GaAs (zinc blende): biaxial strain in the (110) plane needed for a chosen mean nearest-neighbour distance

For GaAs (zinc blende), the biaxial strain in the (110) plane is varied until the mean nearest-neighbour distance is 2.463 Å within 0.001 Å. Each run is a SevenNet-0+D3(BJ) calculation in SevenNet. Calculations are available at -1, 0, +1 and +2 % and at no other settings.

The first run, at -1 %, gives 2.445 Å. Next run: +1 %, chosen because the value is too low and stretching a crystal usually moves its atoms apart. It gives 2.463 Å. The search ends with this run, as the result lies within the tolerance.